The task is to find the thickness of a hydrogen-capped film with (110) faces that brings the ionisation energy of GeSn (zinc blende) to 4.849 eV, within 0.020 eV. Each run is a PBE+D3(BJ) calculation in CP2K 2026.2. Runs are available only at 4.3, 6.5, 8.6 and 10.8 Å.

The starting point is 10.8 Å. There the value is 4.435 eV. The search starts at the edge of the range of settings. That first value is already too low. So every remaining candidate lies on one side. Next comes 6.5 Å. The result is 4.595 eV.

The direction was correct. The step was too short. At 4.3 Å, further along, the value is 4.855 eV. That result is close enough to the target of 4.849 eV. The search stops here.